Finding the number of layers that gives AuBr (P4_2/ncm) a chosen electron affinity

At which number of layers does the electron affinity of AuBr (P4_2/ncm) come to 3.22 eV? The tolerance is 0.01 eV. To answer this, I ran HSE06@PBE calculations in GPAW. These calculations start from structures that had already been relaxed with r2SCAN+D3(BJ). The set of possible settings is 1, 2, 3 and 4 layers, and no others can be run.

At 1 layer, the first run gives 2.89 eV. The first result, taken at the outermost setting, was under the target. The search can only move one way from there, so 2 layers followed, giving 3.14 eV.

The last step was in the right direction. More of the same change is needed. The run at 3 layers gives 3.22 eV. The result matches 3.22 eV within the tolerance. So the search stops after three runs.